Calculations with PBEsol in Elk are used to locate the biaxial strain in the (100) plane at which the Fermi velocity of ReW (Cmmm) equals 7.149 ×10⁵ m/s to within 0.030 ×10⁵ m/s. Runs are available only at -2, -1, 0, +1 and +2 %.

Run 1 at 0 %: 7.023 ×10⁵ m/s.
This is too low, and one run does not show which way to go, so a second run is made at -1 %. It gives 7.168 ×10⁵ m/s.
The search is complete after two runs, since this value is within the tolerance.